Finding a maximum gap near the Fermi level match among arsenic-doped crystals that contain oxygen

This search looks for a crystal among 9 arsenic-doped crystals that contain oxygen whose maximum gap near the Fermi level comes to 3.232 eV, to within 0.100 eV. Each is calculated in turn with PBEsol in Quantum ESPRESSO. Distance to the site's neighbours of the candidates, from earlier calculations:

```
candidate	crystal structure	defect	mean distance to neighbours (Å)
BaLi2MgP2O8	P-3	As-doped, cell of 42 atoms	1.7151
La3YO6	P3m1	As-doped, cell of 30 atoms	2.8178
KBe2BO3F2	R32	As-doped, cell of 36 atoms	1.9769
NbPO5	P4/nmm	As-doped, cell of 28 atoms	1.6935
TiSi3O8	Immm	As-doped, cell of 36 atoms	2.3315
SiO2	C2	As-doped, cell of 36 atoms	2.2843
TiP2O7	Pa-3	As-doped, cell of 40 atoms	1.7013
Si3GeO8	P-4	As-doped, cell of 24 atoms	2.3253
SnO2	I4_1/amd	As-doped, cell of 30 atoms	2.5267
```

Earlier results for arsenic-doped crystals that contain oxygen show that a larger distance to the site's neighbours mostly comes with a smaller maximum gap near the Fermi level. This guides the choice of candidate.

First candidate: As-doped SnO2. Maximum gap near the Fermi level: 0.388 eV.

This lies below the target. A crystal with a smaller distance to the site's neighbours is tried next: As-doped NbPO5, at 1.6935 Å. The result is 3.267 eV.

The result is close enough to 3.232 eV, so this crystal is the one. Search finished.